**Finding the biaxial strain in the (001) plane that gives NaAu2 (cubic Laves) a target density**

We want the density of NaAu2 (cubic Laves) to come to 11.105 g/cm³, give or take 0.007 g/cm³, and we look for the biaxial strain in the (001) plane that does this. Each run is a PBE calculation in the unnamed code. Only -1.5, -1, -0.5 and 0 % can be chosen as settings for a run.

The first run, at 0 %, gives 11.063 g/cm³.

The value so far is too low. Since stretching a crystal usually lowers its density, the next run uses -0.5 %, which gives 11.106 g/cm³.

With this, we are within the tolerance of the target, and no further runs are needed.

If we interpolate between the runs, the value of exactly 11.105 g/cm³ falls at about -0.488 %.